## Which of the crystals that contain molybdenum has the wanted volume per atom

Which of 11 crystals that contain molybdenum has a volume per atom of 19.919 Å³, within 0.500 Å³? The volume per atom is calculated for one candidate at a time. The calculations use r2SCAN+rVV10 in VASP.

No calculation is needed for the mean atomic mass. It is known for every candidate, as listed.

| candidate | structure | mean atomic mass (u) |
|---|---|---|
| NbMo2S6 | Cm | 53.02 |
| Nb2V2MoC5 | R-3m | 44.37 |
| Mo2TeSe2S | P3m1 | 84.92 |
| TiMoTe2Se2 | P3m1 | 92.83 |
| W6Mo | Fmmm | 171.28 |
| BaSrNiMoO6 | F-43m | 47.56 |
| ZrMoTeSe3 | P3m1 | 91.95 |
| TaMoTeS3 | P3m1 | 83.45 |
| V2FeMo | Heusler | 63.42 |
| HfMoS4 | P-6m2 | 67.11 |
| Mo4TeSe3S4 | Pm | 73.05 |

Earlier results cover crystals that contain molybdenum. In them, the volume per atom is mostly larger where the mean atomic mass is higher. This helps decide which candidate to try.

The first calculation is for Mo2TeSe2S. It gives a volume per atom of 21.083 Å³. That is too high. So the next crystal should have a lower mean atomic mass. The choice is Mo4TeSe3S4, with a mean atomic mass of 73.05 u. It gives 20.050 Å³. That is close enough to 19.919 Å³. So this crystal is the answer. It took two runs.